The aim is the biaxial strain in the (001) plane at which Cu3AsS4 (P-43m) has a volume per atom of 17.91 Å³ (tolerance 0.01 Å³). Runs were done with PET-OMAD-S in UPET. There are no runs outside 0, +0.8, +1.6 and +2.4 %, so intermediate settings cannot be checked.

The initial calculation at 0 % gives 17.83 Å³. The value so far is too low. Since stretching a crystal usually gives it more volume, the next setting to try is +1.6 %, which gives 18.00 Å³. A straight line through the last two runs hits the target at about +0.75 %. The nearest available setting is +0.8 %, which gives 17.91 Å³. That is within the tolerance of the target, so the search stops here after three runs.